**On the pressure required for a given lattice parameter a in GaAlN2 (Pmn2_1)**

The question addressed here is what pressure gives GaAlN2 (Pmn2_1) a lattice parameter a of 3.1432 Å, allowing a deviation of 0.0020 Å. It is answered by calculations with PBE in CP2K. Runs can be carried out at 0, 2, 4 and 6 GPa and at no other settings.

Starting at 0 GPa, the calculation returns 3.1757 Å. So far the value is too high. It is known that pressure usually shortens the lattice parameters. The search therefore continues with 2 GPa, and the result is 3.1647 Å. The last two runs, joined by a straight line, point to approximately 5.9 GPa. At 6 GPa, the closest available setting, the value is 3.1439 Å. This result is close enough to the target, within the stated tolerance, and the search ends at this point.